# On the biaxial strain in the (111) plane required for a chosen maximum atomic spin moment in Cr3PtN (Pm-3m)

The aim is to find the biaxial strain in the (111) plane that brings the maximum atomic spin moment of Cr3PtN (Pm-3m) to 0.452 μB with a tolerance of 0.010 μB. Calculations are carried out at the PBE level in VASP 6.6.1. Runs are available exclusively at 0, +1.2, +2.4 and +3.6 %, and no intermediate settings were examined.

The first calculation, at +1.2 %, gives 0.511 μB.
As the result lies above the target and the direction of change is not yet known, a second calculation is carried out at +2.4 %. It gives 0.581 μB.
The last two runs, joined by a straight line, indicate a setting of about +0.2 %. The nearest available choice is 0 %, returning 0.446 μB.
The target is reproduced within the tolerance, and the search terminates at this point.